Take Si2GeN4 (Pm). We change its pressure until the density is 4.080 g/cm³, within 0.010 g/cm³. The calculations are PBEsol, done in GPAW 26.7.0. Nothing between the listed points is computed. The available settings are 0, 5, 10 and 15 GPa.

Start with 0 GPa. The value comes out at 3.912 g/cm³. The value came out too low. What we know is that pressure raises the density. So 10 GPa is the sensible next step. It gives 4.080 g/cm³. That is close enough to the target. The search took two runs.